Screening crystals that contain nickel for a target product of resistivity and mean free path

Aim: find which of 17 crystals that contain nickel has a product of resistivity and mean free path of 6.2 ×10⁻¹⁶ Ω m², within 0.2 ×10⁻¹⁶ Ω m². The product of resistivity and mean free path is calculated with PBEsol in VASP, one candidate at a time. Earlier calculations give the Fermi velocity of each candidate. The table lists them.

<table>
<tr><th>candidate</th><th>mean Fermi velocity (×10⁵ m/s)</th></tr>
<tr><td>FeNiMo (P3m1)</td><td>3.1</td></tr>
<tr><td>AlNi (Cmcm)</td><td>6.2</td></tr>
<tr><td>NiRuSiGe (P4mm)</td><td>4.9</td></tr>
<tr><td>FeNiPt2 (P-6m2)</td><td>3.1</td></tr>
<tr><td>NiPtRu2 (P-6m2)</td><td>3.1</td></tr>
<tr><td>CoNi2Ru (P3m1)</td><td>2.5</td></tr>
<tr><td>Al3Ni (Pmmm)</td><td>7.9</td></tr>
<tr><td>Ni2AuPd (I-4m2)</td><td>2.3</td></tr>
<tr><td>InNi2Cu (I4/mmm)</td><td>6.6</td></tr>
<tr><td>Ni3Pd (P4/mmm)</td><td>2.4</td></tr>
<tr><td>NiP (Cmcm)</td><td>6.4</td></tr>
<tr><td>Ni3Pd (Cu3Au type)</td><td>2.6</td></tr>
<tr><td>NiPtRu2 (C2/m)</td><td>3.0</td></tr>
<tr><td>AlNiPt (I4mm)</td><td>5.2</td></tr>
<tr><td>NiAuSn2 (P-3m1)</td><td>7.5</td></tr>
<tr><td>Ni3Pt (Cmmm)</td><td>2.4</td></tr>
<tr><td>Ni2RhMo (P3m1)</td><td>2.6</td></tr>
</table>

Among crystals that contain nickel, a higher Fermi velocity mostly goes with a larger product of resistivity and mean free path, according to earlier results. We use this to choose the next candidate.

The first candidate, InNi2Cu, gives 9.9 ×10⁻¹⁶ Ω m². Above the target. Next candidate: FeNiMo, with a lower Fermi velocity of 3.1 ×10⁵ m/s. Result: 6.2 ×10⁻¹⁶ Ω m². This is the crystal we were looking for. No further candidate is needed.